### Tuning the strain normal to the plane of AlAgO2 (Pna2_1) through the biaxial strain in the (010) plane

Using WC in SIESTA, we search for the biaxial strain in the (010) plane at which the strain normal to the plane of AlAgO2 (Pna2_1) equals −1.5 % to within 0.3 %. In answering this, we are restricted to the settings at which a run can be made, namely -2.4, -1.2, +1.2 and +2.4 %.

We begin at +2.4 %, where the calculation yields −2.8 %. To correct a value that is too low, we use the fact that a crystal that is stretched in a plane usually gets thinner across it. It points to −1.2 % as the next setting, for which we find 1.5 %. The straight line through the two most recent runs crosses the target at about +1.3 %. Taking the closest available setting, +1.2 %, we find −1.4 %. This meets the target of −1.5 % within the tolerance, which brings the search to an end.

It is helpful to see the whole sequence at once, so the table below gives each run described above in the order in which it was carried out.

| strain (%) | normal strain (%) |
|---|---|
| 2.4 | −2.8 |
| −1.2 | 1.5 |
| 1.2 | −1.4 |